**Ta (bcc): pressure required for a given lattice parameter a**

The aim was to find the pressure at which the lattice parameter a of Ta (bcc) reached 3.240 Å, within 0.004 Å. This was determined by calculations with PBE in GPAW. The runs were restricted to the following settings: 0, 4, 8, 12 and 16 GPa.

The run at 0 GPa came first and gave 3.322 Å. The result up to this point was too high. Because pressure usually shortens the lattice parameters, the setting was changed to 4 GPa. This gave 3.300 Å. From the last two runs, a linear estimate placed the target at roughly 14.9 GPa. The nearest setting available was 16 GPa, which gave 3.242 Å. The target of 3.240 Å was thereby met within the tolerance, and the search ended after three runs.

All runs were recorded in the table below, in the order in which they were carried out.

| pressure (GPa) | a (Å) |
|---|---|
| 0 | 3.322 |
| 4 | 3.300 |
| 16 | 3.242 |